Among 10 crystals with the rock-salt structure, we search for one whose effective hole mass is 0.4 mₑ within 0.1 mₑ. The candidates are calculated one by one with rSCAN, using GPAW.

From earlier calculations, the band gap of each candidate is already known. The values are listed below.

| candidate | band gap (eV) |
|---|---|
| CsF | 6.1 |
| AlN | 5.4 |
| NaCl | 5.9 |
| NaBr | 4.9 |
| LiCl | 7.2 |
| CsH | 2.6 |
| BaTe | 1.9 |
| KH | 3.8 |
| RbH | 3.2 |
| RbI | 4.4 |

Among crystals with the rock-salt structure, a larger band gap mostly goes with a larger effective hole mass, according to earlier results. This guided which candidate to try next. The search begins with CsH. Its effective hole mass is 0.7 mₑ. The result is above the target. We therefore pick BaTe, whose band gap is smaller at 1.9 eV, and obtain 0.4 mₑ. That matches the target of 0.4 mₑ, and the search stops after two runs.